# Determining the biaxial strain in the (0001) plane needed for a given band gap of MgZnSe2 (R3m)

This section shows how the biaxial strain in the (0001) plane needed for a band gap of 1.606 eV in MgZnSe2 (R3m) can be found by calculation. We accept a deviation of 0.009 eV and use LDA in VASP 6.6.1. The calculations can be carried out only at the following settings: -0.75, 0, +0.75 and +1.5 %.

The first run, at 0 %, gives 1.582 eV. Because the value is too low and one run gives no sense of direction, we make a second run, at +0.75 %. This gives 1.533 eV.

The change went the wrong way. A run on the other side, at -0.75 %, yields 1.604 eV. The result meets the target of 1.606 eV within the tolerance, and no further runs are needed.